Of 8 crystals that contain indium, one is sought whose Fermi velocity is 12.02 ×10⁵ m/s, within 0.30 ×10⁵ m/s. Runs use PBE in CP2K 2026.2, one candidate after another. Relaxation of the structures was done first, with PBEsol. The candidates, with their known mean atomic mass:

| candidate | mean atomic mass (u) |
|---|---|
| InAg2Sn (P4/mmm) | 112.3 |
| InCu2Sn (P4/mmm) | 90.2 |
| InSn (C2/m) | 116.8 |
| MgInAgSn (F-43m) | 91.4 |
| InAgAu2 (P3m1) | 154.2 |
| TiIn (P4/mmm) | 81.3 |
| NbMnInCo (F-43m) | 80.4 |
| InAu2Sn (P4/mmm) | 156.9 |

Earlier results for crystals that contain indium show that those with a higher mean atomic mass mostly have a higher Fermi velocity. This guides the choice here, though the rule is drawn from crystals that contain indium only.

For InSn, the first candidate, the Fermi velocity is 13.35 ×10⁵ m/s.

Above the target, so the search moves to a lower mean atomic mass. MgInAgSn, with 91.4 u, gives 9.16 ×10⁵ m/s.

Joining the last two points with a straight line gives a mean atomic mass near 108.7 u. InAg2Sn, with 112.3 u, is nearest among the rest and gives 11.82 ×10⁵ m/s.

The crystal matches the target of 12.02 ×10⁵ m/s, so no further crystals need checking.